The question here is at which biaxial strain in the (001) plane the Fermi velocity of Ti2AlGa (Pmmm) comes to 3.30 ×10⁵ m/s, to within 0.02 ×10⁵ m/s. Calculations with PBEsol in FLEUR are used to find it. The crystal structures used here had been relaxed beforehand with PBE. Calculations can be run only at the settings -2, -1, 0, +1 and +2 %.

At 0 %, the first calculation yields 3.25 ×10⁵ m/s. We are too low so far, but one point alone does not show the direction. A run at -1 % gives 3.33 ×10⁵ m/s. The search ends without a matching setting. The settings -1 % and 0 % are neighbours, and the target of 3.30 ×10⁵ m/s lies between their results, but neither result falls within the tolerance. The closer of the two is -1 %, with 3.33 ×10⁵ m/s. A straight line between the two results would reach the target at about -0.6 %.